The aim was to find the pressure at which the lattice parameter a of CoNi2S4 (spinel) reached 9.2406 Å, within 0.0100 Å. Calculations with r2SCAN in the unnamed plane-wave code were used. Runs were possible only at 0, 4, 8 and 12 GPa.

The search started at 0 GPa, which gave 9.3278 Å.

It is known that pressure usually shortens the lattice parameters. Because the current value was too high, 4 GPa was chosen next. It gave 9.2413 Å. That met the target of 9.2406 Å within the tolerance, which closed the search.